Find the pressure at which Nb4Pd3P8 (P-4m2) has a change in volume per atom of -5.66 %, within 0.30 %. The runs use PBE in VASP. Only the settings 3, 6, 9 and 12 GPa can be used for runs.

The first run, at 3 GPa, gives -1.79 %. Too high already at the end setting: this leaves only the settings on one side. Trying 6 GPa next gives -3.42 %.

A straight line through the last two runs reaches the target at about 10.1 GPa. The nearest available setting is 9 GPa, which gives -4.91 %. Right direction, but not far enough. Going on to 12 GPa gives -6.28 %. Neither 9 GPa nor 12 GPa is within the tolerance, although -5.66 % lies between their results. Of the two, 12 GPa is closer, with -6.28 %. Straight-line interpolation puts the target at about 10.6 GPa.

All runs described above appear in the table below, in the sequence in which they were carried out.

```
pressure (GPa)  change in volume (%)
3                              -1.79
6                              -3.42
9                              -4.91
12                             -6.28
```